### Adjustment of thickness of a film with (100) faces to reach a specified ionisation energy for GeO2 (rutile)

The thickness of a film with (100) faces required for the ionisation energy of GeO2 (rutile) to reach 8.34 eV, within a tolerance of 0.01 eV, is located by a series of PBE+D3(BJ) runs in SIESTA 5.4.2. All calculations were carried out on structures previously relaxed with PBEsol. Runs could be performed at 6.6, 8.9, 11.1 and 13.3 Å only.

At 11.1 Å, a value of 8.17 eV is obtained.

As this value lies below the target and the direction of change is not yet known, a second run is performed at 6.6 Å, giving 8.34 eV. The result falls within the tolerance, and the search was terminated at this point.